How the share of Ge replaced by Sb was adjusted to set the distance to the site's neighbours of GeSn (wurtzite)

In this example we wanted to know at which share of Ge replaced by Sb the distance to the site's neighbours of GeSn (wurtzite) reached 2.692 Å, within 0.010 Å. We answered this with PBE calculations in GPAW. We restricted ourselves to 0, 5.56, 12.5 and 25 %, because no calculations could be carried out at any other setting.

We started at 12.5 % and got 2.885 Å. We were above the target and did not yet know the direction, so we tested 25 %. The result was 2.902 Å. The value moved in the wrong direction, so the next run was on the other side, at 5.56 %. It gave 2.881 Å.

The last step went the right way but not far enough. We moved further, to 0 %, and got 2.686 Å. That was close enough, and the search ended here. Between the runs, an interpolation gave about 0.17 % as the setting for exactly 2.692 Å.